Among 15 crystals that contain iron, the task is to find one with a longitudinal speed of sound of 4.2 km/s, within 0.1 km/s. The longitudinal speed of sound is calculated with MACE-MPA-0 in MACE 0.3.16, one candidate at a time.

The following table gives the volume per atom of the candidates, based on earlier calculations.

```
candidate           volume per atom (Å³)
ScFePd (Imma)                       16.2
FePt2Mo (P4/mmm)                    14.8
ZnFe3N (Pm-3m)                      10.7
MnFe5Co4 (P4/mmm)                   11.6
MnFe7Ni5Ir (P4mm)                   11.7
TiAlFeCo (F-43m)                    12.3
Y6FeCu3 (P-6)                       23.8
FeNi4Pt3 (I4/mmm)                   13.1
MnFeNiPt (P4/mmm)                   13.2
Al4FeHgSe8 (F-43m)                  22.6
FeCo3Pt4 (P-4m2)                    13.7
AlFe3C (Pm-3m)                      10.5
ScHf5FeSb2 (Amm2)                   20.7
MnFePd (I4mm)                       13.8
Zr6FeTeS (P-6)                      19.9
```

Since earlier results for crystals that contain iron mostly pair a larger volume per atom with a lower longitudinal speed of sound, the volume per atom of each candidate serves as a guide to its longitudinal speed of sound.

A first calculation for FePt2Mo gives a longitudinal speed of sound of 5.2 km/s.

That is too high. A candidate with a larger volume per atom is needed, so Zr6FeTeS (19.9 Å³) comes next and gives 5.2 km/s.

The result is above the target. We therefore move to a crystal with a larger volume per atom, namely Al4FeHgSe8 (22.6 Å³), which gives 4.2 km/s.

This crystal meets the requirement, and the search ends here.